Which biaxial strain in the (100) plane gives AlGaIn2O6 (Cm) a volume per atom of 11.785 Å³, within 0.040 Å³? Runs with PBEsol in Quantum ESPRESSO 7.5 are carried out until this is settled. Runs are available at -4.5, -3, -1.5 and 0 % and at no other settings.

Starting at 0 %, the value comes out as 12.054 Å³. Because the current value is too high and stretching a crystal usually gives it more volume, the setting is moved accordingly. The run at -1.5 % gives 11.898 Å³. The last two runs suggest, by a linear estimate, a setting of about -2.6 %. The closest one available is -3 %, and it yields 11.716 Å³. The settings -3 % and -1.5 % are neighbours, and the target of 11.785 Å³ lies between their results, but neither result is within the tolerance. The closer of the two is -3 %, with 11.716 Å³. A straight line between the two results reaches the target at about -2.4 %.